Finding the pressure that gives Sr2HfSnO6 (P4/mmm) the wanted minimum direct gap

To find the pressure that brings the minimum direct gap of Sr2HfSnO6 (P4/mmm) to 3.09 eV, within a tolerance of 0.01 eV, a sequence of PBE calculations was run with VASP. Only the settings 0, 1.5, 3 and 4.5 GPa are accessible to the calculations, which restricts the comparison to these points.

The search begins at 0 GPa, where the result is 2.80 eV. A value that is too low at the very end of the range leaves only the settings on one side to be tried, and the search accordingly moved to 1.5 GPa, where the result was 2.90 eV. A straight line through the last two runs reaches the target at about 4.3 GPa, and the nearest available setting, 4.5 GPa, gives 3.09 eV. This lies within the tolerance, and the search ended there.